The target is a Poisson's ratio of 0.2962 for MgZnSe2 (R-3m), with a tolerance of 0.0007. The strain along [0001] under uniaxial stress is varied, and each setting is calculated with PBEsol in Quantum ESPRESSO. Only the values -3.6, -2.4, -1.2 and 0 % can be sampled in the calculations.

The starting point is −3.6 %. It gives 0.3091.

Run one used the outermost setting, and the value came out too high. The remaining settings are all on one side. The search moved to −1.2 %. This run gave 0.2992.

A straight line through the last two runs reaches the target at about −0.5 %. The nearest available setting is 0 %, which gives 0.2961.

This result lies close enough to the target of 0.2962. The search stops after three runs.